Target: an elastic constant C44 of 100 GPa, within 4 GPa. Candidates: 10 crystals of space group P-42m. Each is calculated in turn with SevenNet-l3i5, using SevenNet.

The mean nearest-neighbour distance of each candidate is known from earlier calculations and listed below.

```
candidate	mean nearest-neighbour distance (Å)
ScAl2GaN4	1.9506
YAlGa2N4	1.9942
Zr2HfGeSe8	2.6444
Ga2InSbN4	2.0530
ScAlGa2N4	1.9583
Zr2HfGeS8	2.4751
Si6SnC	2.1419
YAl2GaN4	1.9908
TaCuAg2Te4	2.6609
Si6SnPb	2.4819
```

The choice uses a trend from earlier results for crystals of space group P-42m: where the mean nearest-neighbour distance is larger, the elastic constant C44 is mostly lower. For YAlGa2N4, the first candidate, the elastic constant C44 is 73 GPa. The value falls short of the target, so the choice moves to a smaller mean nearest-neighbour distance. ScAl2GaN4 (1.9506 Å) gives 101 GPa. This crystal meets the target 100 GPa, and the search ends.